Using r2SCAN in GPAW, runs on NbWSi3Ge (Cm) are made at several values of pressure until the lattice parameter a comes to 8.6000 Å, within 0.0050 Å. The accessible settings are limited to 0, 2, 4 and 8 GPa, and the answer is therefore confined to these values.

The series began at 0 GPa, with a result of 8.6950 Å. Since the value so far is too high and pressure usually shortens the lattice parameters, the search continued with 2 GPa. This run gave 8.6700 Å. A linear estimate from the last two results places the target near 7.6 GPa. The run at 8 GPa, the closest setting available, gave 8.6014 Å. The target is thus met within the tolerance, and the search concludes.